We want to know the biaxial strain in the (001) plane at which Ge3Sn (P2_1/m) has a volume per atom of 25.50 Å³, to within 0.05 Å³. The runs below were done with r2SCAN in VASP 6.6.1. Results can be looked up for the settings -0.8, 0, +0.8 and +1.6 %, but not for any intermediate setting.

A first calculation at 0 % yields 25.78 Å³.
The value so far is too high. Since stretching a crystal usually gives it more volume, the next run moves to -0.8 %, which gives 25.48 Å³.
Since this is within the tolerance, the search is complete.